It is to be found which of 11 sheets that contain molybdenum reaches a minimum direct gap of 1.42 eV to within 0.06 eV. For this, PBE calculations in VASP are run on one candidate at a time. Earlier calculations provide the mean nearest-neighbour distance of every candidate, as shown below.

```
candidate     mean nearest-neighbour distance (Å)
HfMoSnS6                                    2.471
Mo3Se2S4                                    2.440
Hg2MoO4                                     1.920
MoS3                                        2.194
WMoTe2Se2                                   2.612
WMoTe2S2                                    2.543
ReMoS4                                      2.397
W2Mo2Se3S5                                  2.444
HfRe2MoSe4S4                                2.458
MoO2                                        2.041
HfNb2MoSe4S4                                2.516
```

In choosing candidates, use is made of earlier results for sheets that contain molybdenum, in which a smaller minimum direct gap was mostly found where the mean nearest-neighbour distance was larger.

A first calculation was made for HfNb2MoSe4S4, giving 0.19 eV.

To bring the result up, a candidate with a smaller mean nearest-neighbour distance is needed. The next calculation is for MoO2, with a mean nearest-neighbour distance of 2.041 Å, and gives 1.74 eV.

From a straight line through the last two points, the target is expected at a mean nearest-neighbour distance of about 2.139 Å. The run was made for MoS3, whose mean nearest-neighbour distance of 2.194 Å is closest, giving 1.39 eV.

This is the crystal that was looked for, and no further candidates are examined. In total, three runs were required.